For Al2O3 (R-3c), we looked for the biaxial strain in the (0001) plane at which the strain normal to the plane was 1.5 %, give or take 0.1 %. We ran PBE in VASP 6.6.1 at one setting after another. We could only run calculations at -3, -1.5, +1.5 and +3 %, so we limited the search to these settings.

We began with a run at -1.5 %, which gave 0.7 %. At this point the value was too low. We knew that a crystal that is stretched in a plane usually gets thinner across it, so we chose -3 % as the next setting, on the side that this pointed to. It gave 1.5 %. That result fell within the tolerance of the target, and we ended the search after two runs.